To find out which thickness of a hydrogen-capped film with (11-20) faces gives Si2GeSn (P3m1) a band gap of 1.039 eV, within 0.080 eV, we carry out a series of PBE calculations in the unnamed code. Calculations are available only at the following settings: 4.1, 6.2, 8.2 and 10.3 Å.

A first calculation at 6.2 Å yields 1.975 eV. This is too high, and from one run alone we cannot tell which way to go. A second run at 10.3 Å gives 1.067 eV. Since this agrees with 1.039 eV within the tolerance, the search is complete after two runs.